**Searching among films that contain phosphorus for a given surface energy**

Among 13 films that contain phosphorus, which reaches a surface energy of 2.089 J/m² to within 0.040 J/m²? VASP 6.6.1 calculations with r2SCAN, one candidate at a time, will tell. Table: mean nearest-neighbour distance of each candidate, from earlier calculations.

| candidate | crystal structure | film | mean nearest-neighbour distance (Å) |
|---|---|---|---|
| Cd2P3I(001) | C2/c | 14.7 Å | 2.475 |
| Al2GaAs2P(010) | Imm2 | 11.9 Å | 2.388 |
| Al3GaInP5(11-20) | R3m | 3.9 Å | 2.305 |
| Al4InSb4P(100) | I-4 | 9.6 Å | 2.592 |
| Ba2PCl(11-20) | R-3m | 4.6 Å | 2.982 |
| CoP(100) | Pnma | 12.5 Å | 2.170 |
| Cd2PCl(11-20) | P3m1 | 8.6 Å | 2.505 |
| AlGa4As4P(100) | Imm2 | 6.0 Å | 2.402 |
| In3AsP2(100) | I4/mmm | 7.8 Å | 2.650 |
| CuP2(001) | P2_1/c | 6.9 Å | 2.191 |
| Al2In3As3P2(11-20) | R3m | 8.3 Å | 2.452 |
| K4HgP2(11-20) | R-3m | 5.6 Å | 2.850 |
| Cd2PI(11-20) | P3m1 | 6.5 Å | 2.572 |

The mean nearest-neighbour distance serves as a guide here, since earlier results for films that contain phosphorus show that a larger mean nearest-neighbour distance mostly comes with a lower surface energy.

Starting with Al3GaInP5(11-20), the surface energy comes out at 0.723 J/m². The value falls short of the target, so the next candidate has a smaller mean nearest-neighbour distance. CoP(100), at 2.170 Å, gives 2.116 J/m². This crystal is the one sought, and the search ends here.